Among 8 crystals that contain fluorine, the aim is one with a minimum direct gap of 5.0 eV, within 0.2 eV. Candidates are calculated one after another with LDA in FLEUR. Before these calculations, the structures were relaxed with PBEsol, a different method.

The table gives the known mean atomic mass of each candidate.

| candidate | structure | mean atomic mass (u) |
|---|---|---|
| AlF3 | R-3c | 21.0 |
| K2HgF4 | I4/mmm | 50.7 |
| BaCuSF | P4/nmm | 63.0 |
| LiZnAlF6 | P312 | 23.7 |
| GaF3 | R-3c | 31.7 |
| KSnF3 | cubic perovskite | 43.0 |
| BaCaBr2F2 | R3m | 62.5 |
| InF3 | R-3c | 43.0 |

Among crystals that contain fluorine, a higher mean atomic mass has mostly gone with a smaller minimum direct gap in earlier results. That guided the choice here. AlF3 comes first. The calculation gives 7.6 eV. Above the target. KSnF3 has a higher mean atomic mass, 43.0 u, and gives 1.5 eV. The last two results give a linear estimate of about 30.4 u for the mean atomic mass. Among the remaining candidates, GaF3 is nearest at 31.7 u. It gives 4.9 eV. So this crystal is the one that was wanted, and no further candidates need to be checked.